## Which of the crystals that contain selenium has the volume per atom we want?

Which of 14 crystals that contain selenium has a volume per atom of 28.81 Å³, within 0.50 Å³? Calculations with r2SCAN in the unnamed code, one candidate at a time, can find out. The mean atomic mass of every candidate is already known and is listed below.

```
candidate     structure  mean atomic mass (u)
Zn2PbTe2Se           Cm                   112
MgZn4SeS4           R3m                    49
LiTiSe2           P-3m1                    53
Hg6TeSe5           P3m1                   144
Ba2H3Se6N         P-62m                    64
LaInAg2Se2O2       P4mm                    82
Cu3Se2S            Cmcm                    63
Zn3CdTe3Se         P3m1                    96
In2Se3             Immm                    93
Zn3Be2Te3Se2        R3m                    75
Cu2GeSe2S        Cmc2_1                    65
TaNbTeSe7            P1                    95
Zn2TeSe            P3m1                    84
Cu4Se3C4SN4         R3m                    39
```

Earlier results for crystals that contain selenium show that those with a higher mean atomic mass mostly have a larger volume per atom as well, which helps guide the choice.

1. The first candidate is MgZn4SeS4, and its volume per atom comes out as 20.79 Å³.
2. To bring the value up, a crystal with a higher mean atomic mass is chosen: Zn3CdTe3Se, at 96 u. It gives 28.67 Å³.

This crystal fits, and the search ends here.